The target is a volume per atom of 12.98 Å³, with a tolerance of 0.20 Å³, and the candidates are 12 crystals of three elements. Their volume per atom is calculated individually with EAM in LAMMPS. Known values of the mean atomic mass for the candidates are as follows.

```
candidate  structure  mean atomic mass (u)
FeCo2Ni5          Pm                    58
FeCo2Pd3        Pmm2                    82
Co2NiPt         P3m1                    93
Fe2Co7Ni        P3m1                    58
Pd5Pt3Mo4         C2                   125
Fe2CoCu         Cmmm                    59
TiTaMo10      I4/mmm                    99
NiCu9Pt2      P4/mmm                    85
NiPtW2          Pmmm                   155
Fe2CoPd         Cmmm                    69
Ag2Au3Pt        P4mm                   167
CoCu2Pt2         R3m                   115
```

Earlier results for crystals of three elements show that those with a higher mean atomic mass mostly have a larger volume per atom. This guides the choice of the next candidate. The first candidate is FeCo2Pd3, whose volume per atom comes out as 13.21 Å³. This is too high, so a crystal with a lower mean atomic mass is taken next: Fe2CoCu, with a mean atomic mass of 59 u. It gives 11.69 Å³. Too low a result calls for a higher mean atomic mass. The candidate Fe2CoPd, at 69 u, gives 12.52 Å³. For the target of 12.98 Å³, the required mean atomic mass lies between 69 u and 82 u, as follows from the results collected and the rule applied in the search. No untried candidate has a mean atomic mass within these bounds, so the search closes with no match. The closest result was that of FeCo2Pd3, 13.21 Å³.